Choosing the biaxial strain in the (10-10) plane that gives Si3Sn (P-3m1) its target maximum zone-centre phonon frequency without LO shift

We seek the biaxial strain in the (10-10) plane at which Si3Sn (P-3m1) has a maximum zone-centre phonon frequency without LO shift of 469.8 cm⁻¹ (tolerance 1.0 cm⁻¹). The maximum zone-centre phonon frequency without LO shift is calculated with GFN1-xTB, using tblite. Restrict the search to -1.5, -1, -0.5 and 0 %, since these are the only settings at which runs can be carried out.

Run 1 at 0 %: 456.1 cm⁻¹. Since the first run was already at an end of the range and came out too low, all remaining settings lie on one side. -1 % is next and gives 470.2 cm⁻¹. The result agrees with the target of 469.8 cm⁻¹ within the tolerance, so no further runs are needed.